## Screening crystals of three elements for a target Debye temperature

Which of 10 crystals of three elements has a Debye temperature of 627 K, within 20 K? The Debye temperature is calculated for one candidate at a time, with PET-OMat-S in UPET.

All candidates have a known mean atomic mass. The table gives these values.

```
candidate            mean atomic mass (u)
MgHg3S4 (Pm)                        94.29
EuPbTe2 (R-3m)                     153.59
FeTeSe (Pmn2_1)                     87.47
Nb2Co3Ru (P6_3/mmc)                 77.28
Zr2WSi2 (P4/mbm)                    84.49
ZrVN2 (P3m1)                        42.55
SiGeSn2 (P3m1)                      84.53
TiNbSi (P-62m)                      56.29
CuAg5Sn2 (Pmm2)                    105.04
V3Al2N (P4_132)                     36.80
```

For crystals of three elements, earlier results link the mean atomic mass and the Debye temperature. A higher mean atomic mass mostly means a lower Debye temperature. The choice of candidates follows this rule.

First, V3Al2N is calculated. The result is 689 K.

The value exceeds the target. TiNbSi, whose mean atomic mass is higher at 56.29 u, is calculated next. It gives 517 K.

The last two results, on a straight line, put the target near 43.83 u in mean atomic mass. The nearest remaining candidate, ZrVN2 (42.55 u), gives 634 K.

The result is close enough to the target of 627 K. This crystal is the answer, found after three runs.